## The minimum direct gap of WTe2 (P6_3/mmc) and the biaxial strain in the (0001) plane needed to reach a given value

Our aim is to find the biaxial strain in the (0001) plane at which WTe2 (P6_3/mmc) has a minimum direct gap of 2.28 eV, within 0.02 eV. To this end we carry out a series of PBE0@PBE calculations in GPAW. All crystal structures had first been relaxed with rev-vdW-DF2, and the calculations were then carried out on those structures. The only settings at which we can run the calculation are -1.5, -0.75, 0, +0.75 and +1.5 %.

The first run, at 0 %, gives 2.17 eV.

We are below the target and need a second point to see which way to go. At -1.5 % the calculation gives 2.35 eV.

If we draw a straight line through the last two results, it meets the target at roughly -0.92 %. We therefore run at -0.75 %, the closest setting available, and obtain 2.27 eV.

The result therefore lies close enough to the target of 2.28 eV, and we stop after three runs.